### Which pressure brings Al2CoCu (P4/mmm) to the desired lattice parameter a

Using PBE in Quantum ESPRESSO 7.5, I searched for the pressure at which the lattice parameter a of Al2CoCu (P4/mmm) equals 2.885 Å, within a tolerance of 0.002 Å. Only the settings 0, 2, 4 and 8 GPa can be run, and no values in between.

A first run at 2 GPa gave a value of 2.875 Å.

With the result too low, I relied on the fact that pressure usually shortens the lattice parameters. That points towards 0 GPa, which gave 2.886 Å. As this is within the tolerance, no further runs were needed. The search took two runs in total.